Task: which of 10 crystals of space group P6_3/mmc has a mean nearest-neighbour distance of 2.2660 Å, within 0.0400 Å? We calculate the mean nearest-neighbour distance with PET-OMAD-S in UPET 0.3.1, one candidate at a time. For every candidate, the mean atomic mass is known in advance. Here it is.

```json
[
  {"candidate": "PbTe", "mean atomic mass (u)": 167},
  {"candidate": "Nb3AlC2", "mean atomic mass (u)": 55},
  {"candidate": "Li2CuSb", "mean atomic mass (u)": 50},
  {"candidate": "CaAuSb", "mean atomic mass (u)": 120},
  {"candidate": "RuSi", "mean atomic mass (u)": 65},
  {"candidate": "LaRu3SiGe", "mean atomic mass (u)": 90},
  {"candidate": "LiH", "mean atomic mass (u)": 4},
  {"candidate": "Ta2PC", "mean atomic mass (u)": 101},
  {"candidate": "K", "mean atomic mass (u)": 39},
  {"candidate": "Ti3Al3C5", "mean atomic mass (u)": 26}
]
```

Among crystals of space group P6_3/mmc, the mean nearest-neighbour distance is mostly larger where the mean atomic mass is higher. This is known from earlier results. We choose candidates with it in mind.

First we calculate CaAuSb. Its mean nearest-neighbour distance is 2.8917 Å. The result is too high, so we go to a lower mean atomic mass. The next candidate is LaRu3SiGe (mean atomic mass 90 u). We get 2.5853 Å. From the last two points, a straight line suggests a mean atomic mass near 59 u. We take Nb3AlC2, which has 55 u. The result is 2.2887 Å. This value is close enough to 2.2660 Å. We have found our crystal.